Finding the biaxial strain in the (0001) plane that gives Al10WMo (P312) a chosen strain normal to the plane

The question here is at which biaxial strain in the (0001) plane the strain normal to the plane of Al10WMo (P312) reaches 0.80 %, to within 0.09 %. We answer it with PBEsol calculations in VASP. Keep in mind that the search is limited to the settings -2, -1, +1 and +2 %, because runs can only be carried out at these.

The first run, at -1 %, gives 0.43 %. The result so far is too low. Since a crystal that is stretched in a plane usually gets thinner across it, the next setting should lie on the side that corrects this, so we ran -2 %, which gave 0.86 %. This meets the target within the tolerance, and the search stops here. All together, two runs were made.